For Zr3VO8 (Pm-3m), the density is to be brought to 6.15 g/cm³, within 0.01 g/cm³, by choice of pressure. Each run is a calculation with PBEsol in VASP. The set of settings for which results can be obtained is limited to 0, 2, 4 and 8 GPa.

First run: 0 GPa, result 6.05 g/cm³. With the value too low, the next setting is chosen on the side indicated by physics: pressure raises the density. This gives 2 GPa, with the result 6.10 g/cm³. The linear estimate from the last two runs is about 4.0 GPa. The next run is at the nearest setting, 4 GPa, and gives 6.15 g/cm³. This meets the target 6.15 g/cm³ within the tolerance. The search ends, having taken three runs.